Finding the biaxial strain in the (001) plane at which MgZnCd2S4 (Pm) reaches a target minimum direct gap

To find the biaxial strain in the (001) plane that brings the minimum direct gap of MgZnCd2S4 (Pm) to 2.751 eV (tolerance 0.007 eV), we ran a series of HSE06@PBE calculations in GPAW 26.7.0. All calculations were performed on structures relaxed beforehand with PBEsol. Within this study, runs can be made at -1.2, 0, +1.2 and +2.4 % and at no other setting.

Our initial setting of +1.2 % gives 2.655 eV.

This is too low. Since one run does not show which direction to take, a second run was made at 0 %, giving 2.755 eV.

No further settings were tried, as this value falls within the tolerance. The search thus required two runs.